# Progress report: biaxial strain in the (0001) plane and the phonon-limited hole mobility at 300 K in the strained plane of AlN (wurtzite)

The aim of this search is the biaxial strain in the (0001) plane that brings the phonon-limited hole mobility at 300 K in the strained plane of AlN (wurtzite) to 29.11 cm²/(V s) within 0.70 cm²/(V s). All runs use PBEsol in Quantum ESPRESSO. For the mobility, the bands were fitted to HSE06 in VASP, and the electron–phonon couplings come from a GGA in Quantum ESPRESSO. I can only run calculations at the following settings: -1, -0.5, 0, +0.5 and +1 %.

My first calculation was at 0 %. The result is 26.57 cm²/(V s). The value is too low so far. With only one point the direction is unknown, so next I calculated at +1 % and got 33.43 cm²/(V s).

On a linear estimate through the last two runs, the target lies at about +0.37 %. I used +0.5 %, the nearest available, and obtained 29.57 cm²/(V s). That is close enough to the target of 29.11 cm²/(V s), and the search ends here.

I have collected every run mentioned above in the following table, in the order in which I made them.

| strain (%) | phonon-limited hole mobility at 300 K in the strained plane (cm²/(V s)) |
|---|---|
| 0 | 26.57 |
| 1 | 33.43 |
| 0.5 | 29.57 |